Candidates come from a set of 10 crystals of the Cu3Au type, and r2SCAN calculations in the unnamed code give the density of states near the Fermi level of each in turn until one reaches 1.3 states/eV per atom, within 0.1 states/eV per atom. All calculations use structures relaxed beforehand with PBEsol.

The mean atomic mass of each candidate is already known and appears in the table below.

```
candidate  mean atomic mass (u)
TaW3                      183.1
TaCo3                      89.4
FeNi3                      58.0
MnPt3                     160.0
CuRu3                      91.7
Li3Si                      12.2
MnBe3                      20.5
Fe3Pt                      90.7
Ir3Si                     151.2
In3Ni                     100.8
```

Among crystals of the Cu3Au type, a higher mean atomic mass mostly goes with a higher density of states near the Fermi level, according to earlier results. The search uses this to choose among the candidates.

For the first candidate, In3Ni, the calculation yields a density of states near the Fermi level of 0.5 states/eV per atom.

This is too low, so the next candidate has a higher mean atomic mass: TaW3, at 183.1 u. It gives 1.3 states/eV per atom.

The search therefore ends with this crystal as the one sought.